**Finding the pressure that gives Zr3Al (Cu3Au type) a chosen lattice parameter a**

This section looks for the pressure at which the lattice parameter a of Zr3Al (Cu3Au type) comes to 4.325 Å (to within 0.005 Å). The calculations use r2SCAN in the unnamed code. Calculations can be run only at the following settings: 0, 2, 4, 6 and 8 GPa.

The first run, at 0 GPa, gives 4.376 Å. As things stand the result is too high. We know that pressure usually shortens the lattice parameters, and this points towards 4 GPa. That setting gives 4.323 Å.

At 4 GPa, with 4.323 Å, the target of 4.325 Å is met. This took two runs. If we interpolate between the runs, the value of exactly 4.325 Å corresponds to about 3.85 GPa.